At which thickness of a film with (10-10) faces does the minimum direct gap of HgS (wurtzite) reach 0.92 eV, within 0.03 eV? Answered by r2SCAN calculations in VASP 6.6.1. The settings are limited to 3.6, 7.2, 10.8 and 14.4 Å.

Run 1, at 3.6 Å, gives 1.16 eV. Since the first run already sat at an end of the range and came out too high, the search can only move the other way. 7.2 Å gives 0.91 eV. This is within tolerance, and the search ends after two runs.